Finding the pressure at which Li2AuGe (F-43m) reaches the wanted lattice parameter a

We look for the pressure at which Li2AuGe (F-43m) has a lattice parameter a of 6.11 Å, within 0.01 Å. All runs use PBE in VASP. Calculations can be run at 0, 1.5, 3 and 4.5 GPa and at no other settings.

We start at 3 GPa and obtain 6.15 Å. So far the result is too high, and pressure usually shortens the lattice parameters. The search therefore moves to 4.5 GPa, giving 6.11 Å. This is within tolerance of the target, so the search ends.